## Among crystals of space group I-4m2: a crystal with a target Debye temperature

Which of 14 crystals of space group I-4m2 has a Debye temperature of 147 K, within 10 K? This is found by calculations with PET-MAD-S 1.6 in UPET, one candidate at a time. The mean nearest-neighbour distance of each candidate is known from earlier calculations. The values are listed below.

```
candidate,mean nearest-neighbour distance (Å)
Al3SbAs2,2.511
Ga2InN3,1.992
MgZn4Te5,2.664
AlIn2N3,2.036
Al2GaBiAs2,2.524
Zn4HgS5,2.360
MgZn2SeS2,2.387
AlIn2As2N,2.342
AlIn2Sb3,2.756
Ga2CuSbS2,2.387
ZnHg2Te3,2.751
AlIn2As3,2.555
Ga2InB2N5,1.783
AlIn2P3,2.469
```

The choice is guided by earlier results for crystals of space group I-4m2. In these, a larger mean nearest-neighbour distance mostly went with a lower Debye temperature.

1. For AlIn2As2N, taken first, a Debye temperature of 311 K is found.
2. Too high a value is found. Next comes ZnHg2Te3, whose mean nearest-neighbour distance is larger, at 2.751 Å. The result is 154 K.

The crystal sought has therefore been found.